For CdTe (zinc blende), I determine with HSE06@PBE calculations in GPAW 26.7.0 the share of Cd replaced by Be at which the band gap comes to 2.608 eV within 0.020 eV. Before these calculations, I relaxed the crystal structures with a different method, PBEsol. For this question I was limited to 0, 25, 75 and 100 %.

I begin at 25 %, where I find 2.035 eV. The value so far falls short of the target. To find the right direction, I make a second run at 75 % and find 2.549 eV. The last step went in the right direction but not far enough, so I continue to 100 %. This gives 2.595 eV. This matches the target of 2.608 eV within the tolerance, so I stopped the search after three runs.